# GeSnBi4Te8 (single layer): finding the strain along the line at right angles to a shortest lattice vector under uniaxial stress that gives a chosen film height

This section determines the strain along the line at right angles to a shortest lattice vector under uniaxial stress at which GeSnBi4Te8 (single layer) attains a film height of 11.14 Å, with a tolerance of 0.01 Å. All runs use PET-OMAD-S in UPET. The available runs are limited to -1, 0, +1 and +2 %.

Starting at 0 %, we obtain 11.24 Å. The first result is too high. A second run at -1 % is needed to see the trend, and it gives 11.28 Å.

The last two runs define a straight line. It meets the target at roughly +2.5 %, so the next run is at +2 %. The value is 11.14 Å. With this result the target is met within the tolerance. In total the search took three runs.